We look for the biaxial strain in the (0001) plane at which ZrHf2Se3S3 (P3m1) has an in-plane stress of −1.1 GPa, within 0.2 GPa. The runs use rev-vdW-DF2 in VASP. The available settings are -1.5, -0.75, +0.75 and +1.5 %. No other settings can be run.

A first calculation at −1.5 % returns −2.0 GPa. The current value is too low, and more stretching needs more tensile stress. We therefore try −0.75 % and get −1.0 GPa. This is within the tolerance, so the search ends.